### Screening crystals that contain titanium for a target Young's modulus

This study searches among 15 crystals that contain titanium for one with a Young's modulus of 343 GPa, to within 10 GPa, calculating candidates one by one with PET-OMAD-S in UPET 0.3.1. For each candidate, the formation energy has been computed before. The following table lists these values.

```
candidate     structure  formation energy (eV/atom)
ZrHf2TiN4            Cm                       -1.94
TiMoS4             Cmmm                       -0.89
TiPdPt2Si3Ge         Pm                       -0.60
TiNb2N3            Cmcm                       -1.53
ScTi2N3            Immm                       -2.01
TiWC               P3m1                       -0.54
TiAlWC           P6_3mc                       -0.51
Ti3NbGe4           Pmmm                       -0.49
Zr2Hf3TiC3N3       P31m                       -1.31
Ti3NbSi4             Pm                       -0.82
Ti3MoSi2Ge2        Pmm2                       -0.46
Ti3PbB            Pm-3m                       -0.41
Ti4W5             P-3m1                        0.01
Ti3Ta2             P3m1                        0.10
TiTaAl6            C2/m                       -0.36
```

Earlier results for crystals that contain titanium show that those with a higher formation energy mostly have a lower Young's modulus. This trend guides the choice of the next candidate.

Starting with TiMoS4, we obtain 103 GPa.

Since the last result is too low, ScTi2N3 is chosen next for its lower formation energy of -2.01 eV/atom. The calculation gives 413 GPa.

A straight line through the last two results puts the target at a formation energy of about -1.76 eV/atom. Of the crystals left, ZrHf2TiN4 comes nearest (-1.94 eV/atom), and it gives 358 GPa.

To bring the value down toward the target, we move to a higher formation energy with TiNb2N3, whose formation energy is -1.53 eV/atom. Its result is 394 GPa.

Against the rule of thumb, TiNb2N3 gave a value further from the target. The formation energy alone does not decide the outcome, and the search goes on. As the result exceeds the target, we turn to a crystal with a higher formation energy, namely Zr2Hf3TiC3N3 (-1.31 eV/atom), which yields 340 GPa.

This crystal is therefore the one that was looked for, and the search ends here.